Target: a bulk modulus of 46.6 GPa for SrS (rock salt), with a tolerance of 0.5 GPa. The setting to vary is the share of S replaced by Te, and the calculations use PET-OMAD-S in UPET. Only the settings 0, 25, 50, 75 and 100 % are available, so the search is limited to these values.

At 75 %, the first result is 42.0 GPa. Since the value is too low and one run cannot tell the direction, we also run at 25 %. The result is 46.4 GPa. That result is close enough to the target of 46.6 GPa, and we stop after two runs.